Identifying a crystal with a required substitution energy among point defects in crystals that contain nitrogen

We sought, among 10 point defects in crystals that contain nitrogen, a crystal with a substitution energy of 1.66 eV, within 0.09 eV. The substitution energy was calculated for one candidate at a time with PBEsol in Quantum ESPRESSO.

The change in volume per atom of each candidate, as known from earlier calculations, is listed in the table below.

\begin{tabular}{lrrr}
\hline
candidate & crystal structure & defect & change in volume (\%) \\
\hline
ZrHf3N4 & Pm-3m & C-doped, cell of 32 atoms & 0.49 \\
Ti3InN4 & Pm-3m & C-doped, cell of 32 atoms & 0.38 \\
GaAlN2 & P-4m2 & C-doped, cell of 32 atoms & 0.96 \\
AlGaInN3 & P3m1 & Cd-doped, cell of 36 atoms & -0.30 \\
Al3Ga4BAs4N4 & P3m1 & Sb-doped, cell of 32 atoms & 1.76 \\
TaMoN2 & P-3m1 & S-doped, cell of 36 atoms & 2.43 \\
Sr2ZnN2 & I4/mmm & Al-doped, cell of 25 atoms & 0.54 \\
Li3N & P6/mmm & Ni-doped, cell of 32 atoms & -1.69 \\
Hf5C2N3 & R-3m & S-doped, cell of 30 atoms & 3.04 \\
Sc2AlN3 & P-3m1 & O-doped, cell of 24 atoms & -0.38 \\
\hline
\end{tabular}

Earlier results for point defects in crystals that contain nitrogen show that those with a larger change in volume per atom mostly have a higher substitution energy, and this trend was used to guide the choice of candidates.

For C-doped GaAlN2, taken first, the result is 4.42 eV. This is too high, so a crystal with a smaller change in volume per atom was chosen next: Ni-doped Li3N, with a change in volume per atom of -1.69 %. It gives 1.63 eV. This crystal meets the requirement, and no further candidates were examined.